# Finding the pressure at which BaZrO3 (cubic perovskite) reaches a target shortest interatomic distance

We determine at what pressure the shortest interatomic distance of BaZrO3 (cubic perovskite) comes to 2.117 Å within a tolerance of 0.002 Å. The calculations are carried out with PBE in the unnamed plane-wave code. Only the settings -2, -1, 0, 7, 15, 30, 50, 75 and 100 GPa are admissible in the runs, which means that the search proceeds over these values alone.

At 0 GPa, the starting point of the search, the result is 2.114 Å. As the current result is too low and pressure usually brings the atoms closer together, the search continues on the side this indicates, with -1 GPa. That run gives 2.118 Å. The target of 2.117 Å is thus met within the tolerance, which concludes the search.